The task is to find the pressure at which the lattice parameter a of KI (rock salt) reaches 6.716 Å, within 0.020 Å, using PBEsol calculations in Quantum ESPRESSO. Only the settings 0, 1, 2, 3 and 4 GPa were available for the runs.

Starting at 4 GPa, the calculation gives 6.545 Å. The value so far is too low. Since pressure usually shortens the lattice parameters, the next setting is 2 GPa, which gives 6.715 Å. With this value inside the tolerance, the search stops after two runs.